# Finding the biaxial strain in the (0001) plane at which TlPt2S3 (P-3m1) reaches a chosen minimum direct gap

Using SIESTA with WC, several runs were made to find the biaxial strain in the (0001) plane at which TlPt2S3 (P-3m1) has a minimum direct gap of 1.021 eV, allowing a difference of 0.008 eV. The crystal structures used here had been relaxed beforehand with a different method, PBE. Calculations can only be carried out at the following settings: -1.5, -0.75, 0, +0.75 and +1.5 %.

At 0 %, the first calculation gives 0.975 eV. This is too low, and one run alone does not show which way to go, so a second run is made at +0.75 %. It gives 0.934 eV. The last two results suggest, using a straight line, that the target lies at about −0.84 %. The run at −0.75 %, the nearest available setting, gives 1.016 eV. With 1.016 eV at −0.75 %, the target is met, and the search ends after three runs.